The question was which of 9 crystals that contain caesium has a band gap of 2.108 eV, within 0.200 eV. We calculated the band gap for one candidate at a time with LAK in VASP. Before these calculations, all structures had already been relaxed with r2SCAN. Each candidate's mean atomic mass was available before the search:

| candidate | mean atomic mass (u) |
|---|---|
| Cs2GeSnBr2Cl4 (I4/mmm) | 75.9 |
| Cs2TaBr6 (Fm-3m) | 102.9 |
| Cs2Rb2Au7Sn2 (R3m) | 157.9 |
| CsCuCl2 (P4/nmm) | 66.8 |
| Cs4Si3Se3 (Fmm2) | 85.3 |
| CsBrO3 (R3m) | 52.2 |
| Cs2SnPbBr2Cl4 (I4/mmm) | 89.3 |
| Cs2Al2As2O7 (Imm2) | 44.7 |
| CsRe2BiO8 (P-3m1) | 70.2 |

We used a trend from earlier results for crystals that contain caesium: those with a higher mean atomic mass mostly have a smaller band gap.

We started with Cs2SnPbBr2Cl4, which gave 1.608 eV. Too low. The next candidate, Cs2GeSnBr2Cl4, had a lower mean atomic mass of 75.9 u and came out at 0.862 eV. Cs2GeSnBr2Cl4 did not follow the rule of thumb: its result lay further from the target. The mean atomic mass was not all that mattered, so we kept going. Since the result was too low, we chose CsBrO3, with a lower mean atomic mass (52.2 u). Its result was 4.559 eV. Following a straight line through the last two points, we aimed for a mean atomic mass of about 67.9 u. The nearest remaining crystal, CsCuCl2 at 66.8 u, gave 2.087 eV. This was the crystal we were looking for, so the search ended after four runs.